Screening single layers for a specified ionisation energy

Target: an ionisation energy of 5.30 eV ± 0.08 eV. Candidates: 10 single layers. Method: SCAN, VASP, one candidate per run. No relaxation was performed at this stage. The structures had already been relaxed with r2SCAN+D3(BJ). Earlier calculations give the following values of band gap for the candidates.

```
candidate    band gap (eV)
InSe                  1.92
Zr2PtSnS8             1.29
BiSb3Te3Se3           0.65
Sb2S2O                2.17
WS2                   1.93
PbI2                  2.84
ZnI2                  3.26
ZnCdBr2Cl2            4.16
MgAl2H8               5.36
Bi2S3                 1.34
```

Earlier results for single layers show that those with a larger band gap mostly have a higher ionisation energy. This guides the choice of candidates.

1. Candidate 1: Zr2PtSnS8. Result: 6.71 eV.
2. Too high. Moving to a smaller band gap, the search takes BiSb3Te3Se3, whose band gap is 0.65 eV, and obtains 5.29 eV.

This is the crystal that was sought, and the search ends.